PET-OMAD-S calculations with UPET locate the strain along [001] under uniaxial stress giving In2AsP (P-4m2) a mean nearest-neighbour distance of 2.5724 Å (tolerance 0.0005 Å). Calculations are available only at -2, -1, 0, +1 and +2 %.

Starting at 0 % gives 2.5762 Å. The result so far is too high. Given that stretching a crystal usually moves its atoms apart, -2 % is run next and yields 2.5722 Å. This meets the target of 2.5724 Å within tolerance, ending the search after two runs. Interpolated, the setting for exactly 2.5724 Å is about -1.90 %.